The aim is to find the biaxial strain in the (0001) plane for which Co5NiPd2 (P3m1) has a density of states near the Fermi level of 0.826 states/eV per atom, to within 0.008 states/eV per atom. Calculations with r2SCAN, carried out in the unnamed code, serve this purpose. The atomic positions and cell shapes were taken from earlier relaxations carried out with LDA. For this purpose, computations are limited to the values -3, -1.5, 0, +1.5 and +3 %.

An initial calculation at 0 % yields 0.781 states/eV per atom. The value falls short of the target, but one run gives no indication of the direction to take. A second run at −3 % gives 0.758 states/eV per atom. The previous step moved away from the target, so the search turns to +1.5 %, on the opposite side. This yields 0.808 states/eV per atom. A linear estimate based on the last two results places the target near +3.1 %. The run is therefore made at +3 %, the closest available setting, and yields 0.849 states/eV per atom. Although the results for the adjacent settings +1.5 % and +3 % enclose the target of 0.826 states/eV per atom, both lie outside the tolerance. Of the two, +1.5 % gives the closer value, 0.808 states/eV per atom. On a linear interpolation the target would be reached at about +2.2 %.